Among 15 films that contain zinc, the one with a band gap of 2.04 eV, within 0.09 eV, is sought. The band gap is calculated for one candidate at a time, with PBEsol in VASP. Earlier work provides mean nearest-neighbour distance for each candidate, as listed in the following table.

```
candidate	crystal structure	film	mean nearest-neighbour distance (Å)
ZnSiBiAs(11-20)	R3m	8.3 Å	2.42
Zn2Ag3Au5(11-20)	–	7 Å, Zn at the surface	2.67
ZnRu2Si(110)	P4/mmm	4.1 Å	2.48
Mg10Zn3Sn2O15(100)	–	13 Å, Sn at the surface	2.03
ZnCdSeS(11-20)	R3m	6.1 Å	2.36
CaZn2P2(10-11)	P-3m1	12.3 Å	2.46
MgZnO2(010)	Pmmn	8.5 Å	2.10
ZnSiN2(100)	Pna2_1	7.9 Å	1.75
Zn3Te2Se(10-10)	–	11 Å, Se at the surface	2.50
MgZn2CdS4(010)	Cm	5.9 Å	2.32
ZnCd2Te2Se(11-20)	P3m1	6.6 Å	2.60
Li5Zn2Pd7(11-20)	–	10 Å, Zn at the surface	2.58
LiZnN(110)	half-Heusler	6.9 Å	1.98
ScZn(110)	CsCl type	7.0 Å	2.83
Zn5Se4S(100)	I-4m2	7.9 Å	2.36
```

Earlier results are available for films that contain zinc. They show that those with a larger mean nearest-neighbour distance mostly have a smaller band gap, and the candidates are chosen accordingly.

A first calculation is made for ZnRu2Si(110). It gives 0.00 eV. The result is too low. A smaller mean nearest-neighbour distance is therefore sought. ZnSiN2(100) is chosen (1.75 Å), and it gives 2.08 eV. This crystal meets the requirement. The search is finished after two runs.